This search determines the biaxial strain in the (001) plane that gives W4SeS7 (Pm) a mean nearest-neighbour distance of 2.410 Å within 0.001 Å. Each run is a MACE-MPA-0+D3(BJ) calculation in MACE 0.3.16. Results can be obtained for -2.4, -1.6, -0.8 and 0 %, and for no setting in between or beyond.

At 0 %, the first calculation gives 2.417 Å.

The value so far is too high. Since stretching a crystal usually moves its atoms apart, the next setting is -1.6 %, which gives 2.407 Å.

From a straight line through the two latest points, the target lies at about -1.12 %. At -0.8 %, the nearest setting, the result is 2.412 Å.

Between -1.6 % and -0.8 % no further setting is available, and the target of 2.410 Å falls between their results. Neither is close enough. -0.8 % comes nearest with 2.412 Å. A linear estimate puts the target at roughly -1.12 %.

Runs described in this section are collected below in the order they were carried out.

```
strain (%)  mean nearest-neighbour distance (Å)
0                                         2.417
-1.6                                      2.407
-0.8                                      2.412
```